The task is to find the biaxial strain in the (001) plane that brings the volume per atom of AlGaSe2 (I4/mcm) to 24.108 Å³ within 0.040 Å³. I use r2SCAN in VASP for each run. Only the following settings can be computed: 0, +0.5, +1 and +1.5 %.

At 0 % I obtain 23.806 Å³. With the value too low, I use the fact that stretching a crystal usually gives it more volume and pick +1 % next. This gives 24.196 Å³.

Between 0 % and +1 % the result passes the target, so my next run is at +0.5 %. It yields 24.003 Å³. No setting meets the tolerance. +0.5 % and +1 % are neighbours and bracket the target of 24.108 Å³, yet both miss it. I take +1 % as the closest, with 24.196 Å³, and note that linear interpolation puts the target at about +0.77 %.